**Selecting from crystals that contain indium by volume per atom**

Among 14 crystals that contain indium, we look for a volume per atom of 13.68 Å³ within 0.70 Å³, computing each candidate with PBEsol in Quantum ESPRESSO 7.5.

The following table gives the known mean atomic mass of each candidate:

```json
[
  {"candidate": "InAlN2 (Pna2_1)", "mean atomic mass (u)": 42.5},
  {"candidate": "AlGaIn2N4 (Cmmm)", "mean atomic mass (u)": 47.8},
  {"candidate": "InBi (rock salt)", "mean atomic mass (u)": 161.9},
  {"candidate": "AlIn3As4 (Pm)", "mean atomic mass (u)": 83.9},
  {"candidate": "ScAlIn4N6 (P3m1)", "mean atomic mass (u)": 51.3},
  {"candidate": "InBSbAs (P3m1)", "mean atomic mass (u)": 80.6},
  {"candidate": "InCu7O4 (P2/m)", "mean atomic mass (u)": 52.0},
  {"candidate": "RbIn6Au4 (P-6m2)", "mean atomic mass (u)": 142.0},
  {"candidate": "ScInN2 (Pmc2_1)", "mean atomic mass (u)": 46.9},
  {"candidate": "InAg3O2 (Cmme)", "mean atomic mass (u)": 78.4},
  {"candidate": "AlInO3 (R3c)", "mean atomic mass (u)": 38.0},
  {"candidate": "SrAl2InSb (P3m1)", "mean atomic mass (u)": 75.6},
  {"candidate": "Al2GaIn4P7 (R3m)", "mean atomic mass (u)": 57.1},
  {"candidate": "GaIn2AsN2 (Imm2)", "mean atomic mass (u)": 67.0}
]
```

For crystals that contain indium, earlier results link a higher mean atomic mass with a larger volume per atom in most cases. The next choice relies on this.

For InAg3O2, the first candidate, we obtain a volume per atom of 17.93 Å³. This is too high, so we take a crystal with a lower mean atomic mass next: InCu7O4, whose mean atomic mass is 52.0 u. It gives 13.66 Å³. This crystal matches the target of 13.68 Å³, and the search stops after two runs.